Among 11 crystals that contain gallium, the question is which has a band gap of 1.31 eV, within 0.06 eV. To answer it, candidates are calculated in turn with PBEsol+D3(BJ) in SIESTA. Before these calculations, the structures had been relaxed with another method, PBEsol. The following table gives the known mean atomic mass of every candidate.

| candidate | structure | mean atomic mass (u) |
|---|---|---|
| Ga4SbAs2P3 | Cm | 64 |
| GaInP2 | Pmn2_1 | 62 |
| AlGaO3 | C2/m | 29 |
| Ga3AsPN | Imm2 | 55 |
| Al2GaIn2As5 | R3m | 73 |
| AlGa2In3As6 | P1 | 80 |
| InGaZnO4 | R3m | 45 |
| Al3Ga5As4P4 | R3m | 53 |
| AlGa6InN8 | Cm | 42 |
| Al2Ga2AsP3 | Pm | 45 |
| Ga6SbAs5 | P3m1 | 76 |

For crystals that contain gallium, previous results suggest a simple guide: where the mean atomic mass is higher, the band gap is mostly smaller. The candidates are picked with this in mind.

The first calculation, for Ga3AsPN, gives a band gap of 0.00 eV. The value is too low. A lower mean atomic mass should help, so AlGa6InN8 (42 u) is next. Its result is 1.58 eV. That is too high, so the next candidate has a higher mean atomic mass: InGaZnO4, with 45 u. It gives 1.30 eV. At 1.30 eV, the value for InGaZnO4 is close enough to 1.31 eV, so the search is complete after three runs.